The aim is to find the biaxial strain in the (001) plane at which LiGa2Ir (Heusler) has an in-plane stress of -1.03 GPa, within 0.10 GPa. The in-plane stress is calculated with r2SCAN in GPAW 26.7.0. The available settings are limited to -3, -1.5, +1.5 and +3 %.

At +1.5 %, the first run yields 1.03 GPa.

It is known that more stretching needs more tensile stress. With the value so far too high, the search moves to -3 %, which yields -0.97 GPa.

With this result inside the tolerance, the search is complete after two runs.